Crystals of space group P2/m: looking for a chosen shear modulus

We look for a crystal with a shear modulus of 31.2 GPa, give or take 6.0 GPa, among 14 crystals of space group P2/m. The shear modulus is computed for one candidate after another, with PET-OMat-S in UPET. The table below lists the formation energy for each candidate, taken from earlier calculations.

| candidate | formation energy (eV/atom) |
|---|---|
| NbWMo2 | -0.057 |
| TiTaPt2Si4 | -0.529 |
| NiAgSe2S2 | -0.121 |
| Al2CoNi | -0.619 |
| V4GeSn3 | 0.264 |
| Al3WN4 | -0.707 |
| Zr5HfN6 | -1.819 |
| CoCu | 0.137 |
| Co2CuAgSn4 | -0.005 |
| TaNbW2C4 | -0.166 |
| Mg5Hg | -0.074 |
| HfNb2WN4 | -0.879 |
| FeNiPdPt | -0.126 |
| ZrNbMo2N4 | -0.792 |

In earlier results for crystals of space group P2/m, the ones whose formation energy is higher mostly have a shear modulus that is lower, so the formation energy is a useful guide here. To start, we calculate ZrNbMo2N4 and get 175.1 GPa. Being too high, this points towards a higher formation energy. The candidate V4GeSn3, with a formation energy of 0.264 eV/atom, gives 31.5 GPa. The calculation for V4GeSn3 gives 31.5 GPa and meets the target. The search took two runs.